# Reaching a chosen transverse strain in MgZn2Cd3O6 (P31m) by adjusting the strain along [11-20] under uniaxial stress

For MgZn2Cd3O6 (P31m), the strain along [11-20] under uniaxial stress giving a transverse strain of 0.317 % within 0.030 % is sought through MACE-MPA-0 calculations in MACE 0.3.16. Runs are available at -1, -0.5, +0.5 and +1 % and at no intermediate values.

We start at -0.5 % and obtain 0.168 %. Because a crystal that is stretched in one direction usually shrinks across it, a result that is too low points to -1 % as the next setting. This run gives 0.337 %. This lies within the tolerance of the target, so the search ends after two runs.